The aim is to find the biaxial strain in the (100) plane that brings the density of Si3Ge3N8 (C2) to 4.838 g/cm³, to within 0.006 g/cm³. Calculations use PBEsol in VASP 6.6.1. Only the settings -3, -2, -1 and 0 % are available for runs.

A first run at 0 % returns 4.714 g/cm³.

Next comes -1 %, chosen because stretching a crystal usually lowers its density and the value so far is too low. This run gives 4.754 g/cm³.

Linearly, the last two runs point to about -3.1 %. Running at -3 %, the nearest available, yields 4.839 g/cm³.

This lies within the tolerance of the target, so the search ends after three runs.

The following table gives each run in turn, from first to last.

| strain (%) | density (g/cm³) |
|---|---|
| 0 | 4.714 |
| -1 | 4.754 |
| -3 | 4.839 |